For NaCl (rock salt), the biaxial strain in the (001) plane is sought at which the band gap equals 5.021 eV, with a tolerance of 0.010 eV. The values are obtained from calculations with PBE in Quantum ESPRESSO 7.5. For this purpose, computations are limited to the values -2.4, -1.2, 0, +1.2 and +2.4 %.

The first run, at 0 %, gives 4.965 eV. This value is too low, and a single run does not indicate in which direction to proceed. A second run is therefore made at +1.2 %, giving 4.895 eV.

The last two runs, joined by a straight line, indicate the target at roughly -1.0 %. The closest setting that can be used is -1.2 %, where the result is 5.024 eV. The target is thereby reached within the tolerance, and the search closes after three runs.